Which of 10 crystals of space group C2/m had a volume per atom of 19.12 Å³, within 0.40 Å³? To find out, we calculated the volume per atom of one candidate at a time, using r2SCAN in VASP. The table below lists the mean atomic mass of each candidate, which was already known before the search.

<table>
<tr><th>candidate</th><th>mean atomic mass (u)</th></tr>
<tr><td>Na3YIn2S6</td><td>48</td></tr>
<tr><td>TaNbN2</td><td>75</td></tr>
<tr><td>Ge4Te3Se</td><td>94</td></tr>
<tr><td>TiTa4Mo</td><td>145</td></tr>
<tr><td>CuAu2Sn3</td><td>136</td></tr>
<tr><td>V2CoSe4</td><td>68</td></tr>
<tr><td>In2Ge2O7</td><td>44</td></tr>
<tr><td>Hf2W3Si10</td><td>79</td></tr>
<tr><td>Hf4ZnPt</td><td>162</td></tr>
<tr><td>YAl2GaN4</td><td>34</td></tr>
</table>

From earlier results we knew that, for crystals of space group C2/m, the volume per atom mostly rose with the mean atomic mass. So when we needed a larger volume per atom, we looked at candidates with a higher mean atomic mass.

As the first candidate we took TaNbN2. The result was 10.82 Å³.

Since the value was too low, the next candidate needed a higher mean atomic mass. We took TiTa4Mo (145 u), which gave 17.47 Å³.

A straight line through the last two results put the target at a mean atomic mass of about 162 u. Of the candidates left, Hf4ZnPt came nearest (162 u), and it gave 19.29 Å³.

Since this matched the target of 19.12 Å³ closely enough, we had found the crystal we wanted.